Our task is to find, among 12 crystals that contain silicon, a crystal whose density is 11.778 g/cm³, within 0.400 g/cm³. We use PET-OMAD-S in UPET 0.3.1 and calculate one candidate after another.

The table below lists the mean atomic mass of each candidate, which we already know.

```
candidate   structure  mean atomic mass (u)
ZrTa2MoSi8       C222                  64.5
Si9Ge           I-4m2                  32.5
TiPtSiGe       Pmn2_1                  85.9
Al2Ru3Si        P-3m1                  64.2
Zr2NbVSi4        Pmmm                  54.8
V4Si3Ge          Pmmm                  45.1
SiGe2P4        P2_1/m                  42.5
Pt6SiGe2          P-6                 149.3
HfSiS4           Cmmm                  55.8
ZrTa3Si4C8      I-4m2                  52.7
Ta2PtWSi4          Pm                 106.6
TiNbSiC           R3m                  45.2
```

Earlier results tell us something useful about crystals that contain silicon: when the mean atomic mass is higher, the density is mostly higher as well. This guides which candidate we pick.

The first candidate is V4Si3Ge, which gives 5.792 g/cm³.

We are below the target, which points to a higher mean atomic mass. The next candidate is TiPtSiGe, with a mean atomic mass of 85.9 u, and it gives 9.074 g/cm³.

If we draw a straight line through the last two results, the target falls at a mean atomic mass of about 119.5 u. The closest remaining candidate is Ta2PtWSi4 (106.6 u), which gives 11.979 g/cm³.

So this is the crystal we were looking for, and the search stops here after three runs.